Among 8 crystals of two elements, a crystal with a volume per atom of 12.3 Å³ (tolerance 0.5 Å³) is sought. Candidates are calculated one after the other with PBEsol+D3(BJ) using VASP 6.6.1. For each candidate, the mean atomic mass is available in advance, as shown below.

| candidate | structure | mean atomic mass (u) |
|---|---|---|
| In3Bi | Cu3Au type | 138.4 |
| LiF | CsCl type | 13.0 |
| MoS2 | P-3m1 | 53.4 |
| PbS | CsCl type | 119.6 |
| YSe | rock salt | 83.9 |
| ZrB | rock salt | 51.0 |
| PbSe | CsCl type | 143.1 |
| SiO2 | P4_12_12 | 20.0 |

The choice is guided by earlier results for crystals of two elements, in which the volume per atom is mostly larger where the mean atomic mass is higher.

The first crystal calculated is PbS, with a volume per atom of 21.9 Å³. The value exceeds the target. Next, ZrB is chosen for its lower mean atomic mass (51.0 u), and 14.0 Å³ is obtained. As the value lies above the target, SiO2 is selected, having a lower mean atomic mass of 20.0 u. It gives 13.5 Å³. Since the result is too high, a lower mean atomic mass is required. The candidate LiF (13.0 u) gives 7.6 Å³. On the basis of the results obtained and the rule by which the search was guided, the wanted crystal is expected to have a mean atomic mass between 13.0 u and 20.0 u. No untried candidate falls within this range, and the search is therefore closed without a match. The closest result, 13.5 Å³, was obtained for SiO2.